**Picking one of the crystals of space group Cmmm by its density**

I was looking for one among 13 crystals of space group Cmmm with a density of 7.8 g/cm³, to within 0.3 g/cm³. Each candidate was calculated in turn in UPET 0.3.1 using PET-OMAD-S. Here is the mean atomic mass for each candidate, which was known beforehand.

| candidate | mean atomic mass (u) |
|---|---|
| Ta4Si3Ge | 110.09 |
| Zr2Hf2CN3 | 74.18 |
| TaV3C4 | 47.73 |
| HfSiO4 | 45.10 |
| Ti4CN3 | 30.69 |
| HfTa7N8 | 97.32 |
| ZrGeO4 | 37.98 |
| MgZnF4 | 27.61 |
| La4NiO8 | 57.10 |
| Lu2CoRu5B4 | 79.79 |
| TaRu3C4 | 66.53 |
| NbRuW2O8 | 57.47 |
| TaPO4 | 45.99 |

Among crystals of space group Cmmm, earlier results showed mean atomic mass and density mostly rising together: a higher mean atomic mass usually meant a higher density. This guided the choice. The first candidate was HfSiO4, and its density came out as 7.4 g/cm³. That was too low, so I took a crystal with a higher mean atomic mass next: TaPO4, with a mean atomic mass of 45.99 u. It gave 8.0 g/cm³. With this crystal inside the tolerance, the search was complete after two runs.